The question was at which pressure the lattice parameter a of AlGa5AsP5 (Cm) would reach 13.395 Å, within 0.004 Å. Calculations with MACE-MPA-0 in MACE were used to answer it. Calculations could be performed at 0, 0.5, 1 and 1.5 GPa, and at these settings alone.

At 1 GPa, the first calculation yielded 13.420 Å. The current result was too high. As pressure usually shortens the lattice parameters, the setting was moved to 1.5 GPa, where the value came out at 13.397 Å. With this value inside the tolerance, the search was complete after two runs.